## Matching a wanted maximum zone-centre phonon frequency without LO shift among crystals that contain indium

Here the aim is to find, among 13 crystals that contain indium, one with a maximum zone-centre phonon frequency without LO shift of 663 cm⁻¹, within 20 cm⁻¹. The calculations use PET-OMat-S in UPET and cover one candidate at a time.

For each candidate, the bulk modulus is already known from earlier calculations. The following table gives these values.

```
candidate       structure  bulk modulus (GPa)
Nb2InCoS2              Pm                 134
Al5In3Bi2Sb4P2         Cm                  45
AlGaInN3             P4mm                 166
ScAl2In3N6             Cm                 140
Al3GaInP5             R3m                  76
In4As3P              P3m1                  50
Al4In4P3N5             Pm                 105
InPd4               P-6m2                 127
Zr2InCoNi            Cmmm                 128
Sc3Al2InN6           P31m                 146
BaSrIn4As4          P-3m1                  41
ScInN2              P-4m2                 126
Ga3InSb4              R3m                  40
```

Among crystals that contain indium, the bulk modulus and the maximum zone-centre phonon frequency without LO shift mostly rise together. So a higher bulk modulus points to a higher maximum zone-centre phonon frequency without LO shift. This guides the next choice.

The first candidate is Ga3InSb4. Its maximum zone-centre phonon frequency without LO shift comes out as 206 cm⁻¹. Since this is too low, ScAl2In3N6 is chosen next. Its bulk modulus, 140 GPa, is higher. It gives 672 cm⁻¹. So this crystal meets the target of 663 cm⁻¹. The search stops.